Which biaxial strain in the (001) plane brings the density of Co4Ru2WMo (Amm2) to 12.244 g/cm³, within 0.020 g/cm³, was established by successive PBEsol calculations with Quantum ESPRESSO 7.5. Calculations are available only at 0, +1, +2 and +3 %, so the search is confined to these settings.

The search begins at 0 %, where the value is 12.399 g/cm³. Because stretching a crystal usually lowers its density, a result that is too high points to the side of the range where +2 % lies, and the run at that setting gave 12.078 g/cm³. From the last two runs, a linear estimate puts the target at roughly +1.0 %. The closest setting that can be used is +1 %, where the value is 12.238 g/cm³. That result falls within the tolerance, which brought the search to an end.

In the table below, the runs described above appear in the sequence in which they were performed.

\begin{tabular}{lr}
\hline
strain (\%) & density (g/cm³) \\
\hline
0 & 12.399 \\
2 & 12.078 \\
1 & 12.238 \\
\hline
\end{tabular}